Using PBEsol in VASP, I looked for the thickness of a film with (110) faces at which the band gap of CsBr (CsCl type) equals 3.983 eV to within 0.006 eV. I could only run the calculations at 9, 12, 15 and 18 Å, so the answer has to come from those settings.

The first calculation, at 9 Å, comes out at 3.861 eV.

Because I had started at an extreme setting and fallen short, there was only one direction left to go. I moved to 15 Å and obtained 3.960 eV.

That step went the right way but not far enough, so I went further, to 18 Å. It gives 3.979 eV.

This falls within the tolerance, and I stopped there.